## Which of the crystals that contain selenium has the wanted minimum direct gap

Which of 11 crystals that contain selenium has a minimum direct gap of 0.857 eV, within 0.040 eV? To find out, we calculate the minimum direct gap with PBE in Quantum ESPRESSO for one candidate after another. All crystal structures were first relaxed with PBEsol, and the calculations were then done on those structures. For all candidates the mean atomic mass is already known. It is listed here.

| candidate | mean atomic mass (u) |
|---|---|
| CdCu2SiSe4 (I-4) | 73 |
| Al2Cu2SeS3 (C2) | 45 |
| In2Se3 (Imm2) | 93 |
| CdPb2Se2S (Immm) | 119 |
| Cd4HgSe5 (I-4) | 105 |
| Rb2Pd3Se4 (Fddd) | 90 |
| Ca4Sb2Se (P-6m2) | 69 |
| RbYSeO (Pmm2) | 67 |
| Cd2SeS (P3m1) | 84 |
| ZrCu2PbSe4 (Pm) | 93 |
| NaAsTeSe (R3m) | 76 |

For crystals that contain selenium, earlier results suggest that a higher mean atomic mass usually comes with a smaller minimum direct gap, and the search follows this. First we calculate CdCu2SiSe4, which gives 0.472 eV. Too low. Moving to a lower mean atomic mass, the search takes Al2Cu2SeS3, at 45 u, which returns 1.524 eV. The last two results, joined by a straight line, suggest a mean atomic mass of about 63 u. Among those left, RbYSeO (67 u) is closest. The result is 0.866 eV. That matches the target of 0.857 eV, so this crystal is the one sought.